This section records a search for the strain along [0001] under uniaxial stress that brings the volume per atom of WMo3N4 (P-6m2) to 9.698 Å³, with a tolerance of 0.010 Å³. All runs use PBEsol in VASP 6.6.1. Calculations are available only at the following settings: -4.5, -3, -1.5 and 0 %.

A first calculation at 0 % gives 9.887 Å³.

It is known that stretching a crystal usually gives it more volume. With the current value too high, the next run therefore uses -3 % and returns 9.750 Å³.

A straight line through the last two runs reaches the target at about -4.1 %. The nearest available setting is -4.5 %, which gives 9.697 Å³.

This is within the tolerance, and the search ends after three runs.